Screening crystals that contain selenium for a target maximum zone-centre phonon frequency without LO shift

Which of 15 crystals that contain selenium has a maximum zone-centre phonon frequency without LO shift of 807.9 cm⁻¹, within 30.0 cm⁻¹? We calculated the maximum zone-centre phonon frequency without LO shift with PBE in the unnamed code, one candidate at a time. For each candidate, the mean nearest-neighbour distance is already available from earlier calculations and is given in the table below.

```
candidate    structure  mean nearest-neighbour distance (Å)
MgPb2TeSe2        Immm                               2.9737
HgCdSe2         Pmn2_1                               2.6915
AlInHgSe2O2         C2                               2.1127
Sr6SeCN2        P4/mmm                               2.7206
CaTi2PbSeO5       Amm2                               2.0410
GaInSe2         P4/mmm                               2.8685
MgPb4Te2Se3        R3m                               3.0803
MgZn2Se3          P3m1                               2.4971
Sn4Te2SeS         P2/m                               3.0352
ZnNiSe2           R-3m                               2.5428
CrAgSe2            R3m                               2.5483
Zn4SeS3           P3m1                               2.3694
NbAu3Se3S          R3m                               2.4750
CaTiSeO2          P3m1                               2.1644
Zn3CdSe4          P3m1                               2.5048
```

Among crystals that contain selenium, a larger mean nearest-neighbour distance has mostly been found together with a lower maximum zone-centre phonon frequency without LO shift in earlier results, and the selection of candidates was guided accordingly. For ZnNiSe2, the first candidate, the calculation yields 195.4 cm⁻¹. As the result falls short of the target, we turned to a crystal with a smaller mean nearest-neighbour distance, namely CaTi2PbSeO5 (2.0410 Å), which yields 790.7 cm⁻¹. The result lies within the tolerance, and this crystal is therefore the one sought.